Which isotropic strain gives CdCu2GeSe4 (I-42m) the pressure we want

Take CdCu2GeSe4 (I-42m). Which isotropic strain gives it a pressure of -3.9 GPa, to within 0.2 GPa? We'll find out by running PBEsol in the unnamed code. We can't pick any setting we like. We can run at +0.75, +1.5, +2.25 and +3 %, and only there.

At +1.5 %, the result is -2.7 GPa. That's our starting point. Our value is too high. Because compressing the lattice raises the pressure, the next step is +3 %. It gives -4.7 GPa. Draw a straight line through the last two runs. It hits the target at about +2.40 %. The nearest setting we can use is +2.25 %. There we get -3.8 GPa. That is inside the tolerance. We end the search after three runs.